**Finding the biaxial strain in its plane that gives ZrSnSe4 (single layer) the wanted mean nearest-neighbour distance**

We look for the biaxial strain in its plane that gives ZrSnSe4 (single layer) a mean nearest-neighbour distance of 2.736 Å, within 0.003 Å. Each run is a PBE calculation in the unnamed code. Pick the setting from this list: 0, +1.5, +3 and +6 %. Other values cannot be run.

The first run is at +3 %. It gives 2.742 Å. With 0 % we get 2.717 Å. We chose this setting because the last value was too high and stretching a crystal usually moves its atoms apart. The results at 0 % and +3 % bracket the target. Next we run at +1.5 %, between the two. It gives 2.729 Å. Settings +1.5 % and +3 % sit next to each other. The target 2.736 Å falls between their results. Neither is close enough. The nearer one is +3 %, with 2.742 Å. Drawing a line between them, we reach the target at about +2.3 %.